Finding the share of Te replaced by Bi that gives As2Te3 (C2/m) a chosen lattice parameter a

At which share of Te replaced by Bi does the lattice parameter a of As2Te3 (C2/m) reach 14.565 Å within 0.005 Å? Determined by calculations with r2SCAN+D3(BJ) in the unnamed code. Of all settings, only 0, 5.56, 8.33 and 16.67 % can be used for runs.

First run at 0 % gives 14.575 Å.

5.56 % is tried next, as the first run, made at the outermost setting, came out too high and left settings on one side only. Result: 14.562 Å.

That matches 14.565 Å within tolerance, and the search stops here, after two runs.

Interpolating between runs gives about 4.28 % for exactly 14.565 Å.